We ask at which strain along [010] under uniaxial stress the density of states near the Fermi level of Ti3MoCN (Imm2) reaches 0.429 states/eV per atom, within 0.002 states/eV per atom. We answer this with r2SCAN calculations in VASP. Calculations are available only at -3, -1.5, 0, +1.5 and +3 %.

We begin with -3 %, which gives 0.545 states/eV per atom.

Starting from the end of the range gives a value that exceeds the target. All remaining settings lie on one side. The next choice is 0 %, giving 0.448 states/eV per atom.

The direction is correct and the distance is not yet sufficient. A run at +1.5 % returns 0.430 states/eV per atom.

With this result inside the tolerance, the search stops.